At which biaxial strain in the (001) plane does the volume per atom of MgTiO3 (C2/m) reach 10.79 Å³, within 0.03 Å³? Calculations with PBEsol in VASP 6.6.1 answer this. Each run must use one of the following settings: 0, +1.5, +3 and +4.5 %.

Starting at 0 %, the result is 10.41 Å³. The current value is too low. Since stretching a crystal usually gives it more volume, the next run uses +1.5 %, which gives 10.59 Å³.

The linear estimate from the last two runs is about +3.2 %. The next run uses the nearest available setting, +3 %, and gives 10.77 Å³. The result lies within the tolerance of the target, and the search stops after three runs.